Target for MgAg2GeS4 (Ama2): lattice parameter c of 11.05 Å, tolerance 0.08 Å. The setting varied is share of S replaced by Te. Calculations use PBEsol in VASP. Only 0, 25, 62.5, 87.5 and 100 % are open for calculation.

First run at 0 % gives 10.87 Å.

Run one sat at the edge of the available settings and came out too low. With one side left to search, 25 % is next. Result: 11.10 Å.

This result is close enough to 11.05 Å, and the search ends.